For Ni3S2 (R32), the goal is a density of 5.832 g/cm³ within 0.010 g/cm³, and PBE calculations in VASP 6.6.1 are used to find the biaxial strain in the (11-20) plane that achieves it. Runs were possible at 0, +1.2, +2.4 and +3.6 % and at no other settings, which limits the question to these points.

Starting at 0 %, the calculation returns 5.912 g/cm³. The value so far was too high. Because stretching a crystal usually lowers its density, the next run used +2.4 %, which gave 5.759 g/cm³. The straight line through the two latest points crosses the target at about +1.3 %, and the nearest available setting, +1.2 %, yields 5.834 g/cm³. This meets the target of 5.832 g/cm³ within the tolerance, and the search stops.